To identify which of 14 crystals of space group Pmm2 has a formation energy of -3.109 eV/atom, within 0.100 eV/atom, candidates are calculated singly with PBE in VASP 6.6.1.

For each candidate, the mean nearest-neighbour distance from previous calculations is given in the table below.

| candidate | mean nearest-neighbour distance (Å) |
|---|---|
| TaWC2 | 2.2219 |
| Sr2ZrRuO6 | 2.1759 |
| NiAgMo2 | 2.6654 |
| TiNbCo2 | 2.5190 |
| ZrRuPb2O6 | 2.1129 |
| HfNbPb2O6 | 2.1454 |
| Al3In3Sb2AsP3 | 2.5250 |
| VNi2Si | 2.4464 |
| HfTi3O8 | 1.8952 |
| ZrTaSi2 | 2.6704 |
| ZnPbSbP | 2.5635 |
| MgZnCd2Te3Se | 2.6842 |
| TaNb2VSi4 | 2.6056 |
| Ti2V2CN3 | 2.0711 |

As a guide, earlier data on crystals of space group Pmm2 show that the formation energy is mostly higher for those whose mean nearest-neighbour distance is larger. Candidate 1 is NiAgMo2, and the result is 0.338 eV/atom. Too high. Moving to a smaller mean nearest-neighbour distance, the next candidate is HfTi3O8 (1.8952 Å), with a result of -3.103 eV/atom. This matches the target within the tolerance, so this crystal is the one sought.